## A scan over the strain along [010] under uniaxial stress to reach a wanted mean nearest-neighbour distance for HfTaSi (Amm2)

This search asks which strain along [010] under uniaxial stress gives HfTaSi (Amm2) a mean nearest-neighbour distance of 2.7630 Å, within 0.0010 Å. The calculations are done with CHGNet 0.3.0 in the chgnet package. Runs can be done at -3, -1.5, 0, +1.5 and +3 %, but not at any setting in between or beyond.

Our starting point is -3 %, which gives 2.7435 Å. So far the value is too low. Since stretching a crystal usually moves its atoms apart, the next setting to try is 0 %, which gives 2.7553 Å. From a straight line through the two latest results, the target should be reached at about +2.0 %. Running at +1.5 %, the nearest option, gives 2.7586 Å. A linear estimate from the last two runs points to about +3.5 %. We use +3 %, the nearest setting we can run, and obtain 2.7625 Å. That is close enough to the target of 2.7630 Å, so the search ends after four runs.